Among 8 crystals of three elements, we looked for one with a minimum direct gap of 4.134 eV, allowing 0.200 eV, and evaluated the candidates one by one with HSE06 in the unnamed plane-wave code. All structures were relaxed with PBEsol before these calculations. The table gives the known mean atomic mass of every candidate.

| candidate | structure | mean atomic mass (u) |
|---|---|---|
| RbZnF3 | cubic perovskite | 42 |
| LaTaO4 | P2_1 | 64 |
| KNbO3 | P4mm | 36 |
| YGaO3 | R32 | 41 |
| Y3AlN4 | R-3m | 44 |
| SrAgAs | P4_2/mmc | 90 |
| In2CS | P3m1 | 68 |
| NaCoO2 | R-3m | 28 |

The choice is guided by earlier results for crystals of three elements, in which a higher mean atomic mass mostly came with a smaller minimum direct gap.

Starting with In2CS, we obtain 0.473 eV. The result is under the target, so the next choice was KNbO3, with its lower mean atomic mass of 36 u. It gives 3.811 eV. A linear estimate from the last two results points to a mean atomic mass of about 33 u. Among those left, NaCoO2 (28 u) is closest, with a result of 4.253 eV. NaCoO2 meets the target with 4.253 eV, after three runs in total.